My question here is simple: what biaxial strain in the (001) plane brings the volume per atom of RbNb2O5 (Cmmm) to 12.255 Å³, give or take 0.030 Å³? To find out, I ran PBEsol calculations in VASP. Only the following settings could be computed: -2.25, -1.5, -0.75 and 0 %.

My first run, at 0 %, gives 12.579 Å³. So far the value was too high. It is well established that stretching a crystal usually gives it more volume, so the next setting to try was −1.5 %, and it gave 12.244 Å³. Since this is within the tolerance, there was no need for another run. By interpolation between the runs, 12.255 Å³ itself lies at about −1.451 %.